The density of Co2NF (C2/m) should reach 6.98 g/cm³ within 0.01 g/cm³. The biaxial strain in the (010) plane is varied to find the point. Method: PBEsol, program: the unnamed code. The choice is limited to 0, +1, +2 and +3 %. Runs at other settings are not possible.

At +3 %, the first calculation gives 6.77 g/cm³. Stretching a crystal usually lowers its density. The value so far is too low. So +2 % is tried next. It gives 6.84 g/cm³. A straight line through the last two runs reaches the target at about 0.0 %. The nearest available setting is 0 %. It gives 6.97 g/cm³. This is close enough. The search is complete after three runs.